For Rb2TiCu2S4 (P4_2/mcm) we set out to find the biaxial strain in the (001) plane at which its mean nearest-neighbour distance reaches 2.5723 Å, within 0.0005 Å, by calculation with PET-OMat-S in UPET. The calculations could only be carried out at -0.5, 0, +0.5 and +1 %, so the answer has to be read from these settings.

At 0 %, the first calculation returned 2.5688 Å. The value obtained so far was too low, and since stretching a crystal usually moves its atoms apart, the search moved to +1 %, which gave 2.5753 Å.

Following a straight line through the previous two results, we expected to meet the target at about +0.54 %. The closest available setting, +0.5 %, gave 2.5720 Å. The result matches the target of 2.5723 Å within the tolerance, and with three runs made the search was finished.